Task: find the biaxial strain in the (100) plane that brings the density of LiZnSb (P4/nmm) to 5.017 g/cm³. The result may deviate by 0.007 g/cm³. We compute with r2SCAN in VASP. The search is limited to the settings 0, +0.5, +1 and +1.5 %.

The first run is at 0 %. It gives 5.157 g/cm³.

The value so far is too high. We know that stretching a crystal usually lowers its density. The next setting is therefore +0.5 %. It gives 5.105 g/cm³.

From the last two runs, a straight line gives about +1.35 %. We take +1.5 %, the nearest setting. It returns 5.019 g/cm³.

That lies within the tolerance. The search took three runs.